# Picking one of the crystals that contain oxygen by its density

Question: which of 9 crystals that contain oxygen reaches a density of 7.143 g/cm³, within 0.100 g/cm³? Candidates are taken one by one and calculated with MACE-MPA-0 in MACE 0.3.16. Each candidate's mean atomic mass is known beforehand:

| candidate | structure | mean atomic mass (u) |
|---|---|---|
| PtRuO4 | Cmmm | 60.0 |
| Mg3Cu2O5 | R-3m | 28.0 |
| CaZnCd2O4 | Amm2 | 49.3 |
| TiTaO4 | Cmmm | 48.8 |
| Sr2TiIrO6 | I4/m | 51.1 |
| Ca4SbAsO | I4mm | 53.3 |
| Sr2In2O5 | Ima2 | 53.9 |
| ReO3 | ReO3 type | 58.6 |
| ScNbPb2O6 | Amm2 | 64.8 |

In previous results for crystals that contain oxygen, the density is mostly higher when the mean atomic mass is higher. That trend guides which candidate to try.

First calculated: Mg3Cu2O5, giving 4.787 g/cm³.

The result is too low. We move to a crystal with a higher mean atomic mass, TiTaO4 (48.8 u), which gives 7.093 g/cm³.

Since this lies within the tolerance, the search ends with this crystal.